At what strain along [110] under uniaxial stress does the transverse strain of Cr3Fe3Ni2C2 (P-4m2) reach -0.380 %, to within 0.040 %? We answer this with calculations using PET-OMat-S in UPET. Calculations are possible at -1.6, -0.8, +0.8 and +1.6 %, but not at any setting in between.

At +0.8 %, the first calculation gives -0.206 %. The value so far is too high. Since a crystal that is stretched in one direction usually shrinks across it, the next setting should be +1.6 %, which gives -0.404 %. As this falls within the tolerance, we stop the search, having made two runs in total.